The goal is to find, among 10 crystals of space group Imm2, one with a minimum direct gap of 2.256 eV ± 0.200 eV. Each candidate is calculated with r2SCAN in VASP.

Previous calculations provide the formation energy of every candidate, as listed below.

```
candidate   formation energy (eV/atom)
Cd5Te2Se2S                      -0.664
Li2GeTe3                        -0.609
CsRbO2                          -1.164
In2B3P5                         -0.104
HfWSi2O8                        -2.746
NaLaZr2O6                       -3.514
NaLaTi2O6                       -3.368
Ga2InP3                         -0.456
ZnCd2Te3                        -0.558
NaLaHf2O6                       -3.619
```

In earlier results for crystals of space group Imm2, the minimum direct gap is mostly smaller where the formation energy is higher. The search relies on this within these crystals. Starting with NaLaHf2O6, we obtain a minimum direct gap of 4.728 eV. Since the value is too high, we choose CsRbO2, whose formation energy is higher at -1.164 eV/atom. The result is 2.235 eV. This is the crystal the search was looking for.